We search 16 elemental crystals for one with a longitudinal speed of sound of 2.629 km/s, give or take 0.600 km/s, running r2SCAN in GPAW 26.7.0 for one candidate at a time. Below, the table gives each candidate with its volume per atom from earlier calculations.

```
candidate,volume per atom (Å³)
Sb (bcc),26.8
Au (I4/mmm),18.0
As (Pm-3m),19.8
Ru (fcc),13.6
Si (diamond),20.2
Ag (fcc),17.4
Pt (fcc),15.4
Te (P3_221),35.7
Sn (diamond),35.2
C (Ia-3),5.6
Al (fcc),15.9
C (I4/mmm),5.9
W (bcc),16.0
Ta (bcc),18.2
C (diamond),5.6
Mo (bcc),15.7
```

Within elemental crystals, earlier results show that a larger volume per atom mostly means a lower longitudinal speed of sound. The search relies on this rule for these crystals only.

1. Sn goes first, with a longitudinal speed of sound of 3.723 km/s.
2. That is too high, so we move to a crystal with a larger volume per atom: Te, at 35.7 Å³. It gives 2.309 km/s.

That settles it. This crystal is the one sought, found after two runs.